Search over pressure for a prescribed maximum zone-centre phonon frequency without LO shift in BaSe (rock salt)

Calculations with PBEsol in GPAW 26.7.0 were used to find the pressure that brings the maximum zone-centre phonon frequency without LO shift of BaSe (rock salt) to 119 cm⁻¹ within 2 cm⁻¹. Calculations are available only at 0, 2, 4 and 8 GPa.

At 0 GPa, the first calculation yields 108 cm⁻¹. An end setting was used first and its value is too low. Only one side is left to search, and 2 GPa comes next, with 119 cm⁻¹. The deviation from the target of 119 cm⁻¹ is within the tolerance, and the search ends after two runs.